# Finding the strain along [0001] under uniaxial stress at which Mn6GaSn (P-6m2) reaches a target net spin moment per atom

To find the strain along [0001] under uniaxial stress that brings the net spin moment per atom of Mn6GaSn (P-6m2) to 0.98 μB (tolerance 0.01 μB), we ran a series of PBEsol calculations in the unnamed plane-wave code. Only the settings -1.6, -0.8, 0, +0.8 and +1.6 % are accessible in the present set of runs.

A first calculation at 0 % results in 1.04 μB. The value exceeds the target, and with a single run the direction is unknown. At +1.6 %, a second calculation gives 1.09 μB.

Linear estimation from the last two results places the target near -1.92 %, so we ran -1.6 %, which yields 0.98 μB. Since this result is within the tolerance, no further runs were needed. In total, the search took three runs.